The task is to pick, from 12 crystals of space group P6/mmm, a crystal with a volume per atom of 46.94 Å³ within 0.90 Å³. We calculate the volume per atom with PBE in the unnamed plane-wave code, one candidate at a time.

The mean atomic mass of each candidate is already known and is listed below.

| candidate | mean atomic mass (u) |
|---|---|
| La2SbAs3 | 104 |
| SiGe4 | 64 |
| AlB2 | 16 |
| MnSi4 | 33 |
| TaN | 97 |
| In3B2H3 | 46 |
| Be4Br3F2 | 35 |
| SiC2F | 18 |
| GaAs | 72 |
| Mg2ZnSe2S | 51 |
| Si2As2O | 44 |
| CoSi4 | 34 |

In earlier results for crystals of space group P6/mmm, the mean atomic mass and the volume per atom mostly rise together, those with a higher mean atomic mass having a larger volume per atom. We follow this trend in choosing.

The first candidate is TaN, and its volume per atom comes out as 11.70 Å³.

That falls short, so a crystal with a higher mean atomic mass is next. For La2SbAs3, with a mean atomic mass of 104 u, we find 46.86 Å³.

It matches the target of 46.94 Å³, and the search stops with this crystal.